### Biaxial strain in the (11-20) plane as a control on the density of Si2Ge (P3m1)

This section traces a search for the biaxial strain in the (11-20) plane at which the density of Si2Ge (P3m1) equals 3.479 g/cm³, within 0.007 g/cm³, based on PET-OMAD-S calculations performed in UPET. No settings other than -2.4, -1.6, -0.8 and 0 % were considered in the runs.

Starting at 0 %, the result is 3.428 g/cm³. The current value is too low, and the physics offers a clear guide here: stretching a crystal usually lowers its density. Following this, the search turns to -0.8 %, where the value is 3.466 g/cm³. The value approached the target but did not reach it. Moving on to -1.6 %, the result is 3.503 g/cm³. The settings -1.6 % and -0.8 % are neighbours in the available range, and the target of 3.479 g/cm³ lies between their results, yet neither result falls within the tolerance. The closest is -0.8 %, with 3.466 g/cm³. A straight line between the two results would reach the target at about -1.08 %.

Taken together, the runs described above are shown in the table that follows, in the order they were completed.

| strain (%) | density (g/cm³) |
|---|---|
| 0 | 3.428 |
| -0.8 | 3.466 |
| -1.6 | 3.503 |